## Finding a crystal with a specified effective hole mass among crystals that contain nitrogen

The search is for a crystal among 13 crystals that contain nitrogen whose effective hole mass is 0.745 mₑ within 0.050 mₑ. Calculations with RPBE in SIESTA 5.4.2 are done for one candidate at a time. Geometries were taken from a previous relaxation with PBE. Earlier calculations provide minimum direct gap for all candidates, as summarised below.

```
candidate	minimum direct gap (eV)
Ga3InN4 (P3m1)	0.72
Si3Ge3N8 (R-3m)	2.69
Hf3N4 (I-43d)	1.03
Ga2B2PN3 (Cm)	1.18
Y2Al3BN6 (P3m1)	1.78
Sc2Al3BN6 (P3m1)	2.28
Si3N4 (P31c)	4.72
Al2Ga5N7 (R-3m)	1.47
Y9Sc2InN12 (C2/m)	1.09
YSc4Al2InN8 (Cm)	2.48
ZnSiN2 (P3m1)	0.70
Al2GaIn3N6 (P3m1)	0.53
YAl2In2N5 (Cm)	1.49
```

Previous results on crystals that contain nitrogen were used as a guide. For these, a larger minimum direct gap has mostly been accompanied by a larger effective hole mass.

Starting with Y2Al3BN6, a value of 0.942 mₑ is found. The value is too high. A candidate with a smaller minimum direct gap, Al2Ga5N7 at 1.47 eV, was calculated next and yields 0.721 mₑ. With the target of 0.745 mₑ matched within tolerance, the search ends at this crystal after two runs.